The question is at which pressure the mean nearest-neighbour distance of Sn6As3P (R-3m) reaches 2.842 Å, within 0.002 Å. Calculations with r2SCAN in the unnamed code answer it. Calculations are available only at 0, 0.5, 1 and 2 GPa, so the answer must be chosen from these settings.

At 0 GPa, the starting point, the result is 2.852 Å. It is known that pressure usually brings the atoms closer together. The present value is too high, so the search moves to 0.5 GPa and obtains 2.841 Å. With this result inside the tolerance, the search stops. Interpolation between the runs puts the exact value of 2.842 Å at about 0.455 GPa.